# Share of As replaced by P required for a given Poisson's ratio of GaAs (zinc blende)

The objective is a Poisson's ratio of 0.291 for GaAs (zinc blende), to within 0.001, by adjusting the share of As replaced by P. Each run is a GFN1-xTB calculation in tblite. Calculations are available only at the following settings: 0, 25, 50 and 75 %.

The search begins at 0 %, which gives 0.297.

With the first run at the limit of the range giving too high a value, the remaining settings all lie on one side of it. Of these, 25 % is taken next. The result is 0.291.

This satisfies the tolerance, and the search is concluded.